Using VASP with PBE, we change the biaxial strain in the (0001) plane for MgZnO2 (R-3m) until its mean nearest-neighbour distance lies within 0.0020 Å of 2.1442 Å. You can run the calculation at -1.5, -0.75, 0, +0.75 and +1.5 %, but at no other setting.

The run at 0 % comes first and returns 2.1345 Å.

The value so far is too low. Since stretching a crystal usually moves its atoms apart, the next setting is +0.75 %, which gives 2.1429 Å.

That meets the target 2.1442 Å within the tolerance. Search complete after two runs.